# Finding a wanted density among crystals that contain antimony

Using UPET 0.3.1 with PET-OMat-S, we go through 12 crystals that contain antimony, one at a time, to find a density of 6.54 g/cm³ within 0.09 g/cm³.

The candidates and their mean atomic mass, which is known in advance, are as follows.

| candidate | structure | mean atomic mass (u) |
|---|---|---|
| Bi2SbSe3 | P-3m1 | 129.44 |
| BSb | R-3m | 66.28 |
| InSb3Se2O4 | Amm2 | 70.20 |
| In2BSbAs2 | Imm2 | 85.34 |
| AlBSbAs | Pc | 58.62 |
| Mg6Sb3As | R-3m | 58.60 |
| AlGa3Sb4 | Cc | 90.40 |
| Al2GaBSb2As2 | Cm | 65.98 |
| GaSb | I-4m2 | 95.74 |
| Ca2TaSbO6 | I4/m | 47.89 |
| V2SbTe | P-6m2 | 87.81 |
| InBSbAs | Pmm2 | 80.58 |

Earlier results give us a hint for crystals that contain antimony. Those whose mean atomic mass is higher mostly have a density that is higher, so we pick candidates with that in mind. The search begins with Bi2SbSe3, which gives 7.80 g/cm³. We need to come down, so we try a lower mean atomic mass: AlGa3Sb4 at 90.40 u, which gives 4.99 g/cm³. That is too low, so the next candidate should have a higher mean atomic mass: GaSb, with 95.74 u. It gives 6.56 g/cm³. This crystal is the one we were looking for, and the search stops here.